# Which of the crystals that contain magnesium has the shear modulus we want

You wanted to know which of the 9 crystals that contain magnesium has a shear modulus of 143.54 GPa, within 2.00 GPa. Since the shear modulus has to be calculated for one candidate at a time, I ran them one after another with PBE in SIESTA 5.4.2.

The following table gives the volume per atom of all the candidates, as found in earlier calculations.

| candidate | volume per atom (Å³) |
|---|---|
| Mg3TeSeS (Imm2) | 28.4 |
| MgZnCd2Te4 (Cm) | 33.7 |
| MgGeN2 (R3m) | 12.6 |
| MgGeN2 (R-3m) | 10.0 |
| Mg3GaN (Pm-3m) | 16.2 |
| MgIr2O4 (spinel) | 12.0 |
| MgHfO3 (R32) | 11.9 |
| MgZn2CdO4 (I4/mmm) | 11.0 |
| MgZnSe2 (R-3m) | 20.5 |

In earlier results for crystals that contain magnesium, the ones with a larger volume per atom mostly have a lower shear modulus, so I picked candidates with that in mind. To begin with I took MgZn2CdO4, which gave 67.51 GPa. Being too low, the result pointed to a crystal with a smaller volume per atom. That was MgGeN2 (R-3m), at 10.0 Å³, with a result of 144.55 GPa. That matches 143.54 GPa, so this crystal is the one the search was after.